At what pressure is the lattice parameter c of TaNb4N5 (R-3m) equal to 38.19 Å, within 0.03 Å? r2SCAN+rVV10 calculations in VASP give the answer. Runs are possible only at the following settings: 0, 4, 8, 12 and 16 GPa.

A run at 12 GPa yields 37.98 Å.

So far the result is too low. Because pressure usually shortens the lattice parameters, the search moves to 8 GPa, which gives 38.13 Å.

Right direction, too short a step. The next run goes on to 4 GPa and gives 38.28 Å.

Neither neighbour is within the tolerance: 4 GPa and 8 GPa bracket 38.19 Å but both miss. Closest: 8 GPa, at 38.13 Å. A straight line between the two gives roughly 6.4 GPa.

The table gives every run from this text in the order it was made.

| pressure (GPa) | c (Å) |
|---|---|
| 12 | 37.98 |
| 8 | 38.13 |
| 4 | 38.28 |